Among 10 crystals that contain aluminium, one is sought whose effective hole mass is 0.21 mₑ within 0.01 mₑ. Calculations with PBE+D3(BJ) in CP2K 2026.2 are run on one candidate after another. Before the calculations, each structure was relaxed with r2SCAN. Earlier calculations give the band gap for each candidate:

| candidate | band gap (eV) |
|---|---|
| Al3SbAs2 (I-4m2) | 1.24 |
| Al3Ga2InAs2P4 (Cm) | 1.50 |
| Al2In3Sb5 (C2) | 0.35 |
| Al2GaAsP2 (Cm) | 1.54 |
| MgAlInO4 (Imma) | 2.67 |
| Al4GaP5 (Imm2) | 1.63 |
| AlGa4As5 (R3m) | 0.64 |
| Al2Ga3Sb5 (C2) | 0.59 |
| Al2B3Sb5 (C2) | 0.73 |
| AlGaInSb3 (Cc) | 0.35 |

Earlier results for crystals that contain aluminium show that those with a larger band gap mostly have a larger effective hole mass. We use this to choose the next candidate.

For Al2Ga3Sb5, the first candidate, the calculation gives 0.09 mₑ.

The last result sits below the target. Next comes AlGa4As5, with its larger band gap of 0.64 eV, and it gives 0.10 mₑ.

Since the result is too low, we turn to Al2B3Sb5, which has a larger band gap (0.73 eV). It gives 0.19 mₑ.

The value falls short, so we pick Al3SbAs2, with a larger band gap of 1.24 eV. Its result is 0.21 mₑ.

This is the one. No further candidates are needed.